**Matching a desired maximum zone-centre phonon frequency without LO shift among crystals that contain titanium**

This search aims to find which of 9 crystals that contain titanium reaches a maximum zone-centre phonon frequency without LO shift of 995.6 cm⁻¹, to within 10.0 cm⁻¹. The calculations use PET-OMAD-S in UPET, one crystal after another.

What earlier calculations tell us about the mean nearest-neighbour distance of the candidates is summarised in this table.

```
candidate    structure  mean nearest-neighbour distance (Å)
Hf2Ti5N7          Immm                                 2.12
Ti4Al3In          Cmmm                                 2.78
HfTi2Ta2Si5        R3m                                 2.54
Zr3Ti2VC6         C2/m                                 2.19
TiO2            C222_1                                 1.80
ZrTiN             Cmmm                                 2.13
TiPtSi2             Pm                                 2.49
ZrTiN2           P-6m2                                 2.17
HfTiSi4           Amm2                                 2.52
```

In earlier calculations on crystals that contain titanium, a larger mean nearest-neighbour distance has mostly been accompanied by a lower maximum zone-centre phonon frequency without LO shift, which gives the search a sensible direction.

The search starts with ZrTiN2, which gives 672.0 cm⁻¹.

The value lies below the target. A smaller mean nearest-neighbour distance is needed, and TiO2, with 1.80 Å, gives 995.5 cm⁻¹.

That is within the tolerance, so this crystal is the one the search was looking for, found after two runs.